For TiS2 (rutile) I looked for the pressure that gives a lattice parameter a of 5.829 Å, accepting a deviation of up to 0.009 Å. The calculations were done with HSE06 in the unnamed code. For this check, calculations are possible at 0, 2, 4 and 6 GPa only, and I cannot add intermediate settings.

The first run, at 0 GPa, gives 5.849 Å. Status: the value is too high. From physics, pressure usually shortens the lattice parameters. I therefore ran 4 GPa next, which returned 5.768 Å. Since the target falls between the values at 0 GPa and 4 GPa, I chose 2 GPa, which lies between them, and got 5.806 Å. I have to report that none of the settings fits. 0 GPa and 2 GPa are neighbours and bracket 5.829 Å, but both are outside tolerance. Of the two, 0 GPa is closer at 5.849 Å. A linear estimate between them gives about 0.9 GPa.